Selecting a crystal from crystals of space group Cm by its band gap

The band gap of 10 crystals of space group Cm is to be calculated with PBE in VASP 6.6.1, one candidate at a time, until one meets 2.0 eV within 0.1 eV. Values of the formation energy from earlier calculations are available for all candidates and appear in the table that follows.

| candidate | formation energy (eV/atom) |
|---|---|
| Sc2Ge2Te4S | -0.716 |
| Al3Sb2P | -0.270 |
| CaZnO2 | -2.103 |
| Zn3PbTe2SeS | -0.456 |
| ZnPb2Se2S | -0.517 |
| Zn7HgSe2S6 | -0.678 |
| Mg3Zn5O8 | -1.879 |
| Rb6AlTlO6 | -1.491 |
| Na2MnSnTe4 | -0.450 |
| BaMgI2F2 | -2.565 |

Among crystals of space group Cm, a higher formation energy has mostly gone with a smaller band gap in earlier results, which helped direct the search. For the first candidate, Zn3PbTe2SeS, the calculation gives 0.9 eV. With the result too low, the search moves to Rb6AlTlO6, whose formation energy of -1.491 eV/atom is lower, and obtains 1.4 eV. This is too low, so a crystal with a lower formation energy comes next: Mg3Zn5O8, whose formation energy is -1.879 eV/atom. It gives 1.7 eV. Following a linear estimate of about -2.267 eV/atom for the formation energy, we choose CaZnO2, the closest remaining candidate at -2.103 eV/atom, and obtain 1.9 eV. Its value matches the target of 2.0 eV within the tolerance, so this crystal is the one the search was looking for.